Among 13 crystals of space group Im-3m, the aim was a density of 8.950 g/cm³ to within 0.300 g/cm³. Each candidate was calculated in turn with PBE in Quantum ESPRESSO 7.5.

Below is the mean atomic mass of each candidate, which was known before the search.

| candidate | mean atomic mass (u) |
|---|---|
| Ta5W3 | 182.03 |
| MnIn4 | 102.84 |
| ScZn3Ag4 | 84.07 |
| LaY3Al4O12 | 35.28 |
| Al12AgAu3 | 63.91 |
| La3YAl4O12 | 40.28 |
| Cs4I3Br | 124.03 |
| MnGa4 | 66.77 |
| Mn3Zn4Cu | 61.23 |
| NiRh7 | 97.38 |
| Fe7Ni | 56.20 |
| MnAl4 | 32.57 |
| LiMg7 | 22.13 |

Earlier results for crystals of space group Im-3m showed that those with a higher mean atomic mass mostly had a higher density, and this guided the choice. The search began with Ta5W3, at 17.478 g/cm³. Too high: the next choice was NiRh7, whose mean atomic mass was lower at 97.38 u. The result was 11.423 g/cm³. A linear estimate from the last two results gave a mean atomic mass of about 62.81 u. The closest remaining candidate was Al12AgAu3 (63.91 u), which gave 6.355 g/cm³. From a straight line through the two latest results, the target lay near a mean atomic mass of 81.05 u. We took ScZn3Ag4, at 84.07 u, and obtained 8.059 g/cm³. The search closed after four runs without a result. Judged by the values obtained and the rule guiding the search, the mean atomic mass sought lay between 84.07 u and 97.38 u. None of the candidates not yet computed fell within those limits. The closest value was 8.059 g/cm³, for ScZn3Ag4.